### Finding the biaxial strain in the (0001) plane that gives TaN (P-62m) a chosen volume per atom

For TaN (P-62m), we look for the biaxial strain in the (0001) plane that brings the volume per atom to 10.964 Å³, allowing a tolerance of 0.050 Å³. Each run is a PBEsol calculation in GPAW 26.7.0. Keep in mind that runs are possible at -3, -1.5, 0, +1.5 and +3 % and at no other settings.

We start with 0 % and obtain 11.240 Å³.
The result is too high. Physics helps with the next choice here: stretching a crystal usually gives it more volume. Following this, we move to -1.5 %, which gives 10.990 Å³.
Since this falls within the tolerance, the search ends after two runs.